Among 12 crystals of space group C2, we look for a minimum direct gap of 4.83 eV, allowing a tolerance of 0.10 eV. The minimum direct gap is computed with PBE in VASP 6.6.1, one candidate at a time. Values of the formation energy are already available for all candidates from earlier calculations and are summarized in the following table.

```
candidate,formation energy (eV/atom)
HfAg2WO6,-1.9155
LaYSi2O7,-3.2309
K4Na4SiGe3As8,-0.3417
Si3C2O10,-2.0071
MgHfTa2O8,-2.9826
Na2AlInSi4O12,-2.5624
TiSi2O6,-2.8660
ScAlN2O8,-1.1444
LaScSi2O7,-3.1875
Ga4N3F3,-1.0599
NaLiTaNbO6,-2.5977
MgZn3Si2Sn2N8,-0.4429
```

The choice of the next candidate follows a tendency seen in earlier results for crystals of space group C2, where a higher formation energy mostly goes with a smaller minimum direct gap. For TiSi2O6, the first candidate, the minimum direct gap comes out as 4.15 eV. Since the result is too low, the next candidate should have a lower formation energy. We choose LaYSi2O7, with -3.2309 eV/atom, and obtain 4.78 eV. This value agrees with the target of 4.83 eV within the tolerance, so this crystal is the one looked for.